I searched for the thickness of a film with (110) faces that gives CdO (zinc blende) an electron affinity of 5.027 eV, accepting a deviation of 0.020 eV. All runs used PBE with GPAW. The available settings are limited to 5.5, 7.3, 9.1 and 10.9 Å, so the answer has to be taken from among these.

At 5.5 Å, the calculation gives 4.715 eV. Since the starting point was an extreme setting and the result was too low, the search can only move in one direction. The next candidate is 9.1 Å, and it yields 5.087 eV. Since the target is bracketed by 5.5 Å and 9.1 Å, I tried 7.3 Å, which lies between them, and obtained 5.022 eV. This agrees with 5.027 eV within the tolerance, so no further runs are needed.